Matching a target mean nearest-neighbour distance within a set of crystals that contain zirconium

Among 10 crystals that contain zirconium, we look for one whose mean nearest-neighbour distance comes to 2.2001 Å, with a tolerance of 0.0100 Å. We compute the mean nearest-neighbour distance candidate by candidate, using SevenNet-l3i5+D3(BJ) in SevenNet 0.13.0. Each candidate comes with a known mean atomic mass, listed in the table below.

```
candidate     structure  mean atomic mass (u)
Zr2HfO6           P-3m1                  50.8
Na2La2Zr3O10     I4/mmm                  44.6
NaZr2AlO6          Pmm2                  32.8
ZrO2           P4_2/nmc                  41.1
Zr3HfS8           P-4m2                  59.1
ZrSi3O8            P3m1                  25.3
Sr2ZrSnO6          I4/m                  48.1
BaSrZr2O6          Amm2                  50.3
ZrGeO4             Cmmm                  38.0
ZrHf3O8            Pmm2                  62.9
```

The choice follows a trend from earlier results. In crystals that contain zirconium, the mean nearest-neighbour distance is mostly larger when the mean atomic mass is higher. The search opens with ZrSi3O8, which gives 1.6453 Å. Since the last value is too low, the next candidate is Zr2HfO6, with a higher mean atomic mass of 50.8 u. We obtain 2.1966 Å. This matches 2.2001 Å within the tolerance, so the search ends here after two runs.